The target is a volume per atom of 25.80 Å³, within 0.50 Å³. The candidates are 11 crystals that contain arsenic. One candidate at a time is calculated with r2SCAN in VASP. The following table lists each candidate with its mean atomic mass.

```
candidate          mean atomic mass (u)
ZnCdSn2As4 (I-4)                   89.4
In5Sb4As (R3m)                    113.6
GaIn3SbAs3 (Pmm2)                  95.1
AlInAs2 (P-4m2)                    72.9
In5As4N (R3m)                      88.8
Mg3GaAs (Pm-3m)                    43.5
TaNbAs2 (Pc)                      105.9
B3AsP2 (Cm)                        28.2
Be6BiAsP2 (Fmm2)                   40.0
Y4As2O3 (P-6m2)                    61.5
In2AsN (P3m1)                      79.6
```

Earlier results for crystals that contain arsenic show a trend. Those with a higher mean atomic mass mostly have a larger volume per atom. This guides the choice of candidate. For ZnCdSn2As4, the first candidate, the volume per atom is 26.79 Å³. The value is too high. The search moves to a lower mean atomic mass. For In5As4N, with 88.8 u, the result is 25.77 Å³. With this result the search is complete after two runs. This crystal is the answer.